To find the share of Ga replaced by Al at which the Young's modulus of GaAs (zinc blende) comes to 86.8 GPa, give or take 0.4 GPa, I did a series of MACE-MPA-0 runs in MACE. Runs are possible at 0, 25, 50, 75 and 100 % and at no other settings.

I started at 0 %, which gives 85.1 GPa. Since the starting setting was already an extreme one and the result was too low, I could only move in one direction. The next run, with 25 %, gives 86.8 GPa. That is within the tolerance, so the search ends here.